Search among crystals that contain antimony for a given maximum zone-centre phonon frequency without LO shift

Among 9 crystals that contain antimony, one with a maximum zone-centre phonon frequency without LO shift of 234.20 cm⁻¹, within 7.00 cm⁻¹, is to be found. Candidates are calculated one at a time with PBE in VASP 6.6.1. The candidates and their bulk modulus, taken from earlier calculations:

| candidate | bulk modulus (GPa) |
|---|---|
| Al4GaSb2As3 (R3m) | 57.7 |
| BiSb (R3m) | 31.8 |
| In5Sb3As2 (I-4m2) | 40.7 |
| Ga4BiSb3 (P-4m2) | 42.5 |
| GaAlSb2 (P-4m2) | 47.1 |
| Ca4BiSbO (I4mm) | 43.0 |
| Al4SbAs3 (Amm2) | 61.4 |
| AlIn4SbP4 (Cm) | 55.2 |
| Ga2InSbP2 (P3m1) | 56.7 |

Earlier results for crystals that contain antimony show that those with a higher bulk modulus mostly have a higher maximum zone-centre phonon frequency without LO shift. This was used to guide the choice. A first calculation, for Ca4BiSbO, gives 307.71 cm⁻¹. Since the last value exceeds the target, a candidate with a lower bulk modulus is chosen. BiSb (31.8 GPa) gives 122.80 cm⁻¹. The last two results, joined by a straight line, point to a bulk modulus of about 38.5 GPa. Nearest among those left is In5Sb3As2 (40.7 GPa), which gives 194.59 cm⁻¹. The value lies below the target. A higher bulk modulus is therefore sought, and Ga4BiSb3, at 42.5 GPa, gives 207.05 cm⁻¹. No crystal was found after four runs. A bulk modulus between 42.5 GPa and 43.0 GPa is indicated by the results and by the rule that guided the search. No untried candidate lies in this interval. The nearest value obtained was 207.05 cm⁻¹, for Ga4BiSb3.